The aim here is to find the strain along [001] under uniaxial stress at which the volume per atom of ZrNbCN (P4/mmm) comes to 11.750 Å³, within 0.008 Å³. Each step is an r2SCAN calculation run in VASP. Since calculations could be done at -1.5, -1, -0.5 and 0 % only, the question must be answered among these values.

We begin at −0.5 % and obtain 11.730 Å³. 0 % is the next choice: the value is too low, and stretching a crystal usually gives it more volume. It yields 11.771 Å³. The target of 11.750 Å³ lies between the results for −0.5 % and 0 %, which are neighbouring settings, but neither result is within the tolerance. The closer of the two is −0.5 %, at 11.730 Å³. A straight line between them would reach the target at about −0.26 %.